For In8Te6SeS (Cmm2), we search for the pressure that brings the density to 6.451 g/cm³. A result within 0.030 g/cm³ counts as a match. The method is r2SCAN, and the program is VASP 6.6.1. Only the following settings are possible for the runs: 0, 1, 2 and 3 GPa.

We begin with a run at 0 GPa. It gives 5.811 g/cm³. It is known that pressure raises the density. The current value is too low, so the next setting was 2 GPa. This run gave 6.276 g/cm³. The last two runs give a linear estimate of about 2.8 GPa. The nearest available setting is 3 GPa. It gives 6.462 g/cm³. That is close enough to the target of 6.451 g/cm³. The search stops here.